Among 13 crystals that contain potassium, which one comes to a band gap of 7.365 eV, within 0.200 eV? To find out, mBJ calculations are run in VASP, one crystal at a time. Structural relaxation was done first, with PBE, and the calculations here were run on the resulting structures. For every candidate the mean atomic mass is known in advance. It is given in the table below.

```
candidate         mean atomic mass (u)
K2TaNbO6 (Fm-3m)                  44.8
KNbSe3 (R3m)                      73.8
Cs3KAg2Bi2 (Pm)                  133.9
K2AgSb (Cmcm)                     77.0
K2GeO3 (C2/c)                     33.1
K2CO3 (C2/c)                      23.0
K3CO3F (R-3c)                     24.5
K2Pt4Se3S3 (Cm)                   99.3
K2SiO3 (C2/c)                     25.7
CsKNaScF6 (Pmmm)                  35.4
KYS2 (R-3m)                       48.0
KHf2FeO6 (Amm2)                   54.8
K2Na3Ag3Se4 (Cm)                  65.6
```

To choose among the candidates, we use what earlier results show for crystals that contain potassium: a higher mean atomic mass mostly comes with a smaller band gap. We start with CsKNaScF6. Its band gap comes out as 5.877 eV. That is below the target, so the next candidate has a lower mean atomic mass: K2CO3, at 23.0 u. It gives 7.353 eV. That matches the target 7.365 eV within the tolerance, and the search ends after two runs.